## Target volume per atom of Cs2GaAgCl6 (P4/mmm) and the pressure that yields it

For Cs2GaAgCl6 (P4/mmm), we vary the pressure until the volume per atom matches 26.5 Å³ within 0.1 Å³. All runs use PBEsol in VASP 6.6.1. The available settings are limited to 0, 1, 2, 3 and 4 GPa.

We start at 1 GPa and obtain 25.7 Å³.

The current value is too low. Since pressure lowers the volume per atom, the next run uses 0 GPa and gives 26.5 Å³. The search therefore ends after two runs, since the result falls within the tolerance.